The aim is to find the biaxial strain in the (0001) plane at which Au5Sb (R32) attains an in-plane stress of −0.44 GPa, to within 0.10 GPa. Calculations with PET-OMat-S in UPET provide the answer. Only the settings -1.6, -0.8, +0.8 and +1.6 % enter the calculations, so the answer must come from among them.

Starting at −1.6 %, we find −1.48 GPa. The search now has a value that is too low. Because more stretching needs more tensile stress, it turns to −0.8 %, and this run produces −0.47 GPa. This is within the tolerance of the target value, so the search ends.